WMoSe2S2 (P3m1): mean nearest-neighbour distance against biaxial strain in the (0001) plane

Question: at which biaxial strain in the (0001) plane does the mean nearest-neighbour distance of WMoSe2S2 (P3m1) reach 2.4505 Å, within 0.0007 Å? We answer this with PET-OMat-S+D3(BJ) calculations in UPET 0.3.1. Runs can be done at -1, -0.5, 0, +0.5 and +1 % and nowhere else. Any answer has to come from one of these settings.

At 0 %, the first calculation gives 2.4468 Å.

The search stands at a value that is too low. It is known that stretching a crystal usually moves its atoms apart. Following that, the next setting is +1 %. It gives 2.4536 Å.

Drawing a straight line through the last two results gives about +0.54 %. The next run is at +0.5 %, the nearest option. The result is 2.4501 Å.

The result falls within the tolerance. The search is done, with three runs in total.